This section determines the share of Co replaced by Ir for which the density of CoSn (P6/mmm) is 11.993 g/cm³ within 0.200 g/cm³. All runs use HSE06 in the unnamed code. Runs are available at 0, 33.3, 66.7 and 100 % and at no intermediate or further settings.

The run at 0 % is the first and gives 9.024 g/cm³. The first run used a setting at one end of the available range, and the result was too low. Only settings on one side are therefore left, and 66.7 % was run next. It gave 11.879 g/cm³. Since this is close enough to 11.993 g/cm³, the search is complete.